Which of the crystals of space group Cm has the wanted band gap

This search goes through 12 crystals of space group Cm to find one whose band gap is 1.839 eV, within 0.090 eV. Candidates are run one at a time with PBEsol in Quantum ESPRESSO. The relaxation of the structures was carried out with PBE, before the calculations reported here.

The table below lists the mean atomic mass of each candidate, which is already known.

| candidate | mean atomic mass (u) |
|---|---|
| TaNbO5 | 51 |
| AlGa3O6 | 33 |
| AlGaInAs3 | 73 |
| Ta5NbN6 | 90 |
| AlGaInSb3 | 96 |
| Ca2Mg4Bi3Sb | 93 |
| AlGa3InN5 | 42 |
| AlGaInN3 | 42 |
| MgZnO2 | 30 |
| AlGaInP3 | 51 |
| BaMg2Al2 | 48 |
| TaNbSbPS2 | 82 |

To choose the next candidate, the workflow relies on earlier results for crystals of space group Cm: in these, a higher mean atomic mass mostly comes with a smaller band gap.

Our first calculation, for AlGaInP3, gives a band gap of 1.373 eV. The result is below the target. We move to a crystal with a lower mean atomic mass, AlGa3InN5 at 42 u, and obtain 1.191 eV. Here the rule of thumb fails: the result for AlGa3InN5 lies further from the target. The mean atomic mass is only part of the picture, and the search continues. Since the value is too low, we pick MgZnO2, whose mean atomic mass is lower at 30 u. The calculation gives 1.810 eV. Its result is within the tolerance, so the search stops here with this crystal as the answer.